# Screening crystals that contain zirconium for a target electronic permittivity

The search looks among 10 crystals that contain zirconium for one with an electronic permittivity of 4.9, to within 0.1. Candidates are calculated one after the other with PBEsol in Quantum ESPRESSO. The candidates and their band gap, as found in earlier calculations, are as follows.

```
candidate,band gap (eV)
ZrHfO4 (Pban),4.278
ZrHfO4 (P2_1/c),3.733
ZrTiO4 (I-4m2),2.251
Ba2ZrPbO6 (I4/m),2.184
CaZrMoO6 (P312),2.716
ZrHf3O8 (P-42m),4.448
Ba2ZrTiO6 (Fm-3m),2.375
ZrSiO4 (I4_1/amd),4.701
ZrO2 (P4_2/mnm),3.592
Ca6ZrO8 (Fm-3m),4.004
```

In earlier results for crystals that contain zirconium, band gap and electronic permittivity have mostly moved in opposite directions, a larger band gap going with a lower electronic permittivity. This helps decide which candidate to try. Starting with ZrO2, the electronic permittivity comes out at 5.1. That is too high, so a crystal with a larger band gap comes next: ZrHfO4 (P2_1/c), whose band gap is 3.733 eV. It gives 4.9. Since the value is within the tolerance, this crystal is the answer, and no further crystals need to be checked.